## Finding the right biaxial strain in the (0001) plane for the mean nearest-neighbour distance of CaGa2 (P6_3/mmc)

Our aim was to tune the biaxial strain in the (0001) plane until the mean nearest-neighbour distance of CaGa2 (P6_3/mmc) came within 0.0030 Å of 2.7810 Å. All runs were done in the unnamed code with r2SCAN. Only the settings -1, 0, +1 and +2 % were possible for the runs.

The run at +2 % comes out at 2.8032 Å. Since stretching a crystal usually moves its atoms apart and our value was too high, it made sense to try 0 % next. That run gave 2.7566 Å.

Following a straight line through the two latest points, the target should be at roughly +1.0 %. At +1 %, the closest setting available, we get 2.7800 Å. This meets the target of 2.7810 Å within the tolerance, which ends the search.